For SiH5CBrN2Cl2 (Pmm2), we look for the pressure that brings the lattice parameter c to 5.6176 Å, allowing a tolerance of 0.0100 Å. Each run is a rev-vdW-DF2 calculation in VASP. Keep in mind that runs are possible at 0, 0.5, 1, 1.5 and 2 GPa and at no other settings.

The first run, at 0 GPa, gives 5.7414 Å. The result is too high. Physics helps with the next choice here: pressure usually shortens the lattice parameters. Following this, we move to 1 GPa, which gives 5.6164 Å. That lies close enough to the target of 5.6176 Å, and the search is complete after two runs. By interpolation between the runs, the exact value 5.6176 Å corresponds to about 0.990 GPa.